### Searching crystals that contain sodium for a wanted volume per atom

Which of 12 crystals that contain sodium has a volume per atom of 14.9 Å³, within 0.6 Å³? To find out, we run PET-OMat-S calculations in UPET, one candidate per run. The table gives the mean atomic mass for all the candidates, known beforehand.

| candidate | structure | mean atomic mass (u) |
|---|---|---|
| NaLi6Sc | R-3m | 13.7 |
| Na2PtI6 | Fm-3m | 111.4 |
| Na2PtAs2 | Cmcm | 78.2 |
| Na4Zn3HgAs4 | I-42m | 65.7 |
| Na2CuF4 | P2_1/c | 26.5 |
| Na3ScF6 | Fm-3m | 22.8 |
| NaLiCl2 | R-3m | 25.2 |
| NaCuB2Te4 | I422 | 77.3 |
| Na6SiTe | P-6m2 | 36.7 |
| NaGe5 | P-42_1m | 64.4 |
| KNaLi2Se2 | P4mm | 39.0 |
| NaCl | rock salt | 29.2 |

Going by earlier results for crystals that contain sodium, those whose mean atomic mass is higher mostly have a volume per atom that is larger. That steers the next pick.

Starting with Na4Zn3HgAs4, we get a volume per atom of 21.9 Å³. That is too high, so a crystal with a lower mean atomic mass comes next: NaCl, with a mean atomic mass of 29.2 u. It gives 23.1 Å³. That didn't go as expected. With NaCl we landed further from the target, so clearly the mean atomic mass isn't all that matters. To bring the value down, I go to a crystal with a lower mean atomic mass: Na3ScF6 (22.8 u). It gives 15.0 Å³. Here we have it: this crystal is the one we wanted.